### A target work function among films that contain silicon

We ask which of 12 films that contain silicon has a work function of 4.96 eV, within 0.06 eV. We compute the work function for one candidate at a time with PBEsol in Quantum ESPRESSO 7.5.

For each candidate, the mean nearest-neighbour distance is known from previous calculations. These values are shown below.

| candidate | crystal structure | film | mean nearest-neighbour distance (Å) |
|---|---|---|---|
| NiSi(001) | Pnma | 11.1 Å | 2.260 |
| FeSi2(110) | fluorite | 5.7 Å | 2.274 |
| LaNiSi2(001) | Cmcm | 4.1 Å | 2.466 |
| TiTaSi4(010) | Amm2 | 5.3 Å | 2.485 |
| SrSi2(001) | P4_332 | 4.9 Å | 2.602 |
| BaSrSi4(100) | I-4m2 | 9.0 Å | 2.612 |
| ZrTiSiGe(010) | P2_1/m | 7.4 Å | 2.543 |
| Ta2MoSi6(001) | C222 | 6.5 Å | 2.555 |
| CoSi2(111) | fluorite | 12.3 Å | 2.280 |
| CaNi2Si(10-10) | P6_3/mmc | 3.4 Å | 2.398 |
| LaIr2Si2(100) | P4/nmm | 6.3 Å | 2.517 |
| SnGeSiC(11-20) | P3m1 | 5.6 Å | 2.045 |

Earlier results for films that contain silicon show that a larger mean nearest-neighbour distance mostly goes with a smaller work function. This trend guides the choice of candidates. We compute SrSi2(001) first and obtain 3.39 eV. Since the value is below the target, we try NiSi(001), with a smaller mean nearest-neighbour distance of 2.260 Å. This gives 4.50 eV. The result is too low. We therefore pick a crystal with a smaller mean nearest-neighbour distance: SnGeSiC(11-20), at 2.045 Å. It gives 4.97 eV. With this result inside the tolerance, the search identifies this crystal and stops.